Here we search among 10 crystals that contain sulfur for one with a Young's modulus of 53 GPa, within 2 GPa. Each candidate is calculated in turn with SevenNet-0 in SevenNet 0.13.0. Before starting, we gather the formation energies of the candidates from earlier calculations, as shown in the table below.

| candidate | structure | formation energy (eV/atom) |
|---|---|---|
| Ta4S5O5 | P-1 | -1.66 |
| GaCdCuS3 | Cm | -0.57 |
| Rb2Cu3S4 | Fmmm | -0.49 |
| ZrSn3TeS7 | R3m | -0.63 |
| Cd6Te3SeS2 | P31m | -0.53 |
| Li2Ga2Se3S | C2 | -0.94 |
| Pb4SeS3 | Pmmm | -0.55 |
| Li2SeC2SN2 | P1 | -0.37 |
| Mg2Zn3Se2S3 | R3m | -0.98 |
| Zn3CdSeS3 | R3m | -0.73 |

Previous results for crystals that contain sulfur point to a simple trend, in which those with a higher formation energy mostly have a lower Young's modulus. The choice of candidates follows this trend. Zn3CdSeS3 goes first, with a Young's modulus of 62 GPa. The result is above the target, so we pick a crystal with a higher formation energy. Pb4SeS3, at -0.55 eV/atom, gives 53 GPa. Its value matches the target of 53 GPa within the tolerance, so this is the crystal the search was meant to find.